Adjusting share of Li replaced by Ag to reach a specified refractive index in Li3NbS4 (P-43m)

For Li3NbS4 (P-43m), the share of Li replaced by Ag is varied until the refractive index comes to 2.102, within 0.030. The calculations use PBEsol in VASP 6.6.1. No settings other than 0, 33.3, 66.7 and 100 % can be run.

Run 1, at 100 %: 2.302.

Too high at the extreme setting, so the next run moves inward. At 66.7 % the result is 2.111.

This matches the target within tolerance. Two runs in total.